The aim is to find the pressure at which WSi2 (I4/mmm) reaches a Drude plasma energy of 2.81 eV, to within 0.01 eV. We use PBE calculations, run in Quantum ESPRESSO. The workflow supports runs at 0, 2, 4, 6 and 8 GPa and at no other settings.

The starting point is 0 GPa, with a result of 2.71 eV. A first run at the outermost setting gave a value that was too low. The only way to go from there is toward the other end, so we tried 4 GPa next and got 2.77 eV. Following a straight line through the last two runs, the target falls at about 6.7 GPa. So the next run is at 6 GPa, the nearest available setting, giving 2.81 eV. With that, the result is within the tolerance and the search is done.